At which biaxial strain in the (0001) plane does the density of Si3Ge (R3m) come to 3.009 g/cm³, within 0.010 g/cm³? We answer this with calculations using PBE in VASP. We restrict the calculations to the settings -3, -1.5, 0, +1.5 and +3 %, since the setup admits no others.

We start at 0 % and obtain 3.080 g/cm³. The current value is too high. Since stretching a crystal usually lowers its density, the search moves to +1.5 %, which gives 3.006 g/cm³. That meets the tolerance, so no further run is needed.